We look among 15 crystals that contain lithium for one with a mean nearest-neighbour distance of 2.87 Å, to within 0.04 Å. Each candidate is calculated separately with r2SCAN in the unnamed code. Each candidate's mean atomic mass is known beforehand and appears in the table below.

| candidate | structure | mean atomic mass (u) |
|---|---|---|
| Li2PdH2 | I4/mmm | 24.5 |
| LiScO2 | P4_12_12 | 21.0 |
| Li4Cd2CS2 | P4/mmm | 36.5 |
| LiAlO2 | I4_1/amd | 16.5 |
| LiAg3 | Cu3Au type | 82.6 |
| K2Li2AsBr | R3m | 41.2 |
| NaLiTa2O6 | R32 | 48.8 |
| Li2YB2C | I4/mmm | 22.7 |
| LiTaO3 | Cmcm | 47.2 |
| LiLu | CsCl type | 91.0 |
| LiMn2O4 | spinel | 25.8 |
| LiTiO2 | I4_1/amd | 21.7 |
| Li3Al2GaO6 | C2/m | 20.0 |
| Li4Zn4As3P | P-43m | 45.4 |
| LiBiO3 | R-3 | 52.8 |

Among crystals that contain lithium, a higher mean atomic mass has mostly gone with a larger mean nearest-neighbour distance in earlier results, and this guides which candidate to try next.

We start with LiBiO3. It gives 2.09 Å.

Too low. We move to a crystal with a higher mean atomic mass, namely LiLu (91.0 u), which gives 3.14 Å.

According to a straight line through the two most recent results, the target corresponds to a mean atomic mass of about 81.2 u. The candidate closest to this value is LiAg3, with 82.6 u, and it produces 2.86 Å.

This crystal meets the target of 2.87 Å within the tolerance, so it is the one we were looking for, found after three runs.